The aim is to find the share of N replaced by C at which the density of states near the Fermi level of HfWN2 (P-6m2) reaches 0.474 states/eV per atom, within 0.020 states/eV per atom. Calculations with PBE in CP2K answer this. The atomic positions and cell shapes were taken from a prior LDA relaxation. Calculations could be carried out at 0, 33.3, 50, 83.3 and 100 % and at no other settings.

Run one is at 100 %, with a result of 0.553 states/eV per atom. Since the first setting lies at one end of the range, a result that is too high leaves only one side open. The search moves to 50 %. This run gives 0.374 states/eV per atom. A straight line through the last two runs reaches the target at about 78 %. The nearest available setting is 83.3 %. It gives 0.485 states/eV per atom. This is close enough to the target value of 0.474 states/eV per atom. The search therefore ends.